Dependence of the transverse strain of TiSiC2 (P3m1) on strain along [0001] under uniaxial stress

For TiSiC2 (P3m1), the aim is a transverse strain of 0.590 % within 0.060 %, reached by varying the strain along [0001] under uniaxial stress. The runs use LDA in Quantum ESPRESSO. Calculations are available only at the settings -2, -1, +1 and +2 %.

The opening run is made at -1 % and gives 0.294 %.

Physical reasoning fixes the next step. The present value is too low, and a crystal that is stretched in one direction usually shrinks across it, so the search continues with -2 %, giving 0.579 %. This value lies within the tolerance of the target, so the search stops here.